The strain along [100] under uniaxial stress at which the mean nearest-neighbour distance of Mo2C (Pbcn) reaches 2.1076 Å, within 0.0006 Å, is sought by calculations with PBE in GPAW. Calculations are available for -3, -1.5, 0, +1.5 and +3 % only.

The search is started at 0 %, which gives 2.0997 Å. So far the value is too low. +3 % is tried next, since stretching a crystal usually moves its atoms apart. It gives 2.1073 Å. The target is thus met within the tolerance after two runs.